The question addressed here is which strain along a shortest lattice vector under uniaxial stress yields a density of states near the Fermi level of 0.571 states/eV per atom for ReWSeS3 (single layer), within 0.006 states/eV per atom. It is answered by LDA calculations in VASP. The geometries were not relaxed in these calculations but had been optimized earlier with r2SCAN. Runs can be carried out at -2, -1, 0, +1 and +2 % and at no other settings.

The first calculation, at 0 %, gives 0.509 states/eV per atom. With the value too low and the direction of change not yet known, a second setting, +2 %, is tried. This gives 0.572 states/eV per atom. This result meets the target within the tolerance. The search was accordingly concluded, two runs having been made in all. An interpolation between the runs places the exact value of 0.571 states/eV per atom at about +1.97 %.